Among 14 crystals that contain magnesium, a crystal is sought whose density is 5.4 g/cm³ ± 0.1 g/cm³. Candidates are calculated one by one with PBE in VASP.

Values of mean atomic mass, already known for all candidates, are as follows.

```
candidate              mean atomic mass (u)
Y2MgTe4 (P-6m2)                      101.79
Mg2ZnCd3Se5S (P3m1)                   73.18
LiMgSb (half-Heusler)                 51.00
KMg3ZnAsO3 (Amm2)                     33.37
Mg7V (I4/mmm)                         27.63
CaLiMg2 (P4/mmm)                      23.91
Mg3CdF8 (Pm-3m)                       28.11
Mg2Zn2Cd2Se5S (P3m1)                  69.26
Mg7Mn (Fm-3m)                         28.13
Mg2ScBiO6 (P4/mmm)                    39.85
Mg2Zn (P-62m)                         38.00
CaMg2Bi2 (P-3m1)                     101.33
MgHfO3 (R-3)                          50.16
MgZn2 (C2/m)                          51.69
```

For crystals that contain magnesium, earlier results indicate that the density is mostly higher where the mean atomic mass is higher. The search uses this as a guide.

The first run, on Mg7V, yields 2.1 g/cm³.

Too low. Next: Mg2ZnCd3Se5S, with a higher mean atomic mass (73.18 u). Result: 4.5 g/cm³.

Since the value lies below the target, CaMg2Bi2 is chosen for its higher mean atomic mass of 101.33 u. It yields 5.5 g/cm³.

This crystal is the one sought, and the search ends after three runs.